## Search among single layers for a given electron affinity

With HSE03 in VASP 6.6.1, 14 single layers are calculated one at a time until an electron affinity within 0.090 eV of 4.962 eV is found. Before these calculations, all structures were relaxed with PBEsol.

The band gap of each candidate is known from earlier calculations and is listed below.

```
candidate  band gap (eV)
ZrSe2              0.894
ZrSnS4             0.919
MgZnCl4            6.002
MnCl2              4.238
PtSe2              1.840
CrSnTe3            0.708
Ga3P2N             2.061
SnCl2              2.992
CoPS4              1.945
SnBi2Te4           0.899
PtS2               2.441
ZrHf2Se6           0.930
ZrTiSe2S2          0.360
BiSbTeSe2          1.181
```

Earlier results for single layers show that those with a larger band gap mostly have a smaller electron affinity. This guides the choice of candidates.

The calculation of ZrSnS4, as first candidate, yields 6.102 eV. This is too high, so a crystal with a larger band gap is taken next: SnCl2, with 2.992 eV. It gives 4.089 eV. Estimate (straight line through the last two results): band gap about 2.093 eV. Nearest remaining: Ga3P2N (2.061 eV). Result: 3.150 eV. Ga3P2N does not follow the working rule: its result lies further from the target. The band gap cannot be the whole story, so the search proceeds. Since the value lies below the target, ZrHf2Se6 is chosen for its smaller band gap of 0.930 eV. Its result is 4.934 eV. That identifies the crystal in question, and the search stops here.